## Tuning the mean nearest-neighbour distance of Hf3TiO8 (Immm) by biaxial strain in the (001) plane

We ask at which biaxial strain in the (001) plane the mean nearest-neighbour distance of Hf3TiO8 (Immm) reaches 2.0382 Å, within 0.0010 Å. PET-OMAD-S calculations in UPET 0.3.1 answer this. Calculations are available only at 0, +0.75, +1.5 and +2.25 %.

The first run, at 0 %, gives 2.0078 Å. The current result is too low. It is known that stretching a crystal usually moves its atoms apart. The search therefore moves to +1.5 %, which gives 2.0290 Å. A straight line through the last two points meets the target near +2.15 %. We take +2.25 %, the nearest setting, which gives 2.0375 Å. The target is reached within the tolerance. In total, three runs were made.